The aim was to find the biaxial strain in the (001) plane that brings the volume per atom of SrCaTi2O6 (I-42m) to 11.407 Å³, within a tolerance of 0.030 Å³, on the basis of PBE calculations carried out in VASP 6.6.1. Runs can be carried out only at -4.5, -3, -1.5 and 0 %, with no intermediate settings.

The search starts at 0 % with a result of 11.852 Å³.

With the current value too high, the choice of the next setting follows from the fact that stretching a crystal usually gives it more volume. Accordingly, -1.5 % is calculated next and yields 11.618 Å³.

The linear estimate based on the last two runs is about -2.9 %, and the closest setting that can be used, -3 %, gives 11.401 Å³.

The result lies close enough to 11.407 Å³ to fall within the tolerance, and no further runs are needed.

All runs described above are summarised below, listed in the sequence in which they were performed.

```
strain (%)  volume per atom (Å³)
0                         11.852
-1.5                      11.618
-3                        11.401
```